Which of 11 crystals that contain gallium has an effective electron mass of 0.314 mₑ, within 0.010 mₑ? The effective electron mass is calculated with PBE in VASP 6.6.1, one candidate at a time. The table lists the minimum direct gap of each candidate from earlier calculations.

| candidate | minimum direct gap (eV) |
|---|---|
| Y2Sc3GaN6 (Cm) | 0.836 |
| Sc2AlGa3N6 (Cm) | 1.902 |
| ScZnGaO4 (R3m) | 2.262 |
| Al2Ga3BN6 (P3m1) | 2.650 |
| Ga3AlN4 (Cmmm) | 0.778 |
| Al2Ga3Sb5 (C2) | 0.325 |
| Y5GaN6 (P-6m2) | 0.883 |
| AlGa2In3N6 (P3m1) | 0.296 |
| ScGa6InN8 (R-3m) | 0.887 |
| AlGaO3 (R-3) | 3.886 |
| Al4GaAs5 (Imm2) | 1.364 |

The choice is guided by earlier results. For crystals that contain gallium, a larger minimum direct gap mostly means a larger effective electron mass.

We start with Al4GaAs5, which gives 0.089 mₑ. Too low. Next comes AlGaO3, whose minimum direct gap is larger at 3.886 eV. Its result is 0.310 mₑ. Its result lies within the tolerance of the target value, 0.314 mₑ. This crystal is the one sought.